**Worked example: the pressure at which Ti2SiSnO8 (Pmmm) reaches a given volume per atom**

At what pressure does the volume per atom of Ti2SiSnO8 (Pmmm) reach 10.134 Å³, to within 0.030 Å³? We answer this with calculations using rigid-ion Morse in LAMMPS. The calculations can be carried out only at the following settings: 0, 4, 8 and 16 GPa.

At 0 GPa the calculation gives 10.318 Å³. As the current value is too high and pressure lowers the volume per atom, the search moves to 8 GPa. This gives 10.004 Å³. A straight line through the last two runs reaches the target at about 4.7 GPa. The nearest available setting is 4 GPa, which gives 10.154 Å³. This lies within the tolerance, so we are finished after three runs.